**Selecting among crystals of two elements by minimum direct gap**

We seek, among 12 crystals of two elements, a crystal whose minimum direct gap equals 1.797 eV to within 0.200 eV, calculating the minimum direct gap of each candidate in turn with Quantum ESPRESSO using LDA. The table below lists the formation energy of each candidate, taken from earlier calculations.

| candidate | formation energy (eV/atom) |
|---|---|
| MgS (zinc blende) | -1.5124 |
| SrS (rock salt) | -2.3309 |
| RbF (rock salt) | -2.8576 |
| WS2 (P6_3/mmc) | -1.0368 |
| MoTe2 (P6_3/mmc) | -0.2458 |
| In2Te3 (Cc) | -0.2430 |
| Al2O3 (R3m) | -3.3160 |
| SrO (rock salt) | -3.1084 |
| GaP (wurtzite) | -0.4022 |
| GeC (R-3m) | 0.4787 |
| SiO2 (P4_12_12) | -3.1437 |
| GaP (P4_2/mnm) | -0.3174 |

The choice of candidates was guided by earlier results for crystals of two elements, in which a higher formation energy is mostly accompanied by a smaller minimum direct gap. The first calculation, for RbF, returns 5.907 eV. The value lies above the target, which points to a candidate whose formation energy is higher. For GeC, with 0.4787 eV/atom, the result is 1.845 eV. The crystal thus satisfies the requirement, and the search concluded after two runs.